Finding the pressure that brings Si2SnC (Pmm2) to a chosen lattice parameter b

This search asks which pressure gives Si2SnC (Pmm2) a lattice parameter b of 3.945 Å, to within 0.005 Å. Each step is a PBE calculation in CP2K. Only the settings 0, 2.5, 5 and 10 GPa are available for calculation.

We start at 2.5 GPa and obtain 3.936 Å. The current value is too low. It is known that pressure usually shortens the lattice parameters, so the search shifts to 0 GPa and finds 3.962 Å. Neither 0 GPa nor 2.5 GPa hits the target within the tolerance, although these neighbouring settings bracket 3.945 Å. The closest result belongs to 2.5 GPa, at 3.936 Å. Drawing a straight line between the two gives an estimate of about 1.6 GPa for where the target lies.